## Which of the crystals of space group I-4 that contain nitrogen has the wanted formation energy

LDA calculations in CP2K are used to find, among 9 crystals of space group I-4 that contain nitrogen, one with a formation energy of −0.792 eV/atom. A result within 0.030 eV/atom counts as a match. Candidates are calculated one by one. Earlier calculations provide these values of the volume per atom:

| candidate | volume per atom (Å³) |
|---|---|
| Ga4Sb2PN | 20.43 |
| BNO4 | 7.78 |
| Si2GeSnN4 | 12.31 |
| ZnSi2GeN4 | 10.93 |
| SiGe5N8 | 10.63 |
| AlNO4 | 10.36 |
| Si5GeN8 | 9.65 |
| GaNO4 | 10.58 |
| MgSi2GeN4 | 11.17 |

Earlier results for crystals of space group I-4 that contain nitrogen show that a larger volume per atom mostly goes with a higher formation energy. This guides the choice of candidates. The first run is for Si2GeSnN4. Its formation energy is −0.504 eV/atom. This is too high. A crystal with a smaller volume per atom is next: Si5GeN8, with 9.65 Å³. It gives −1.248 eV/atom. The last two points, joined by a straight line, reach the target near a volume per atom of 11.28 Å³. MgSi2GeN4 is the nearest candidate left (11.17 Å³). It gives −0.945 eV/atom. This search ends with no crystal found. It used three runs. The wanted volume per atom is expected between 11.17 Å³ and 12.31 Å³, based on the results and the search rule. The candidates not yet computed all fall outside that range. The best result is −0.945 eV/atom, obtained for MgSi2GeN4.